At which biaxial strain in the (0001) plane does the maximum atomic spin moment of VMnCS (P3m1) reach 2.06 μB, within 0.01 μB? PBE calculations in VASP answer this. All crystal structures are those relaxed with PBEsol before the present runs. The entries for this crystal cover -1.2, 0, +1.2 and +2.4 % and no other settings.

Starting at 0 %, the run gives 2.15 μB. The value is above the target. With one point the direction is unknown, so the next run is at +1.2 %, giving 2.23 μB. The last two results, joined by a straight line, point to about -1.3 %. At -1.2 %, the nearest setting, the result is 2.06 μB. This satisfies the tolerance. No more settings are tried.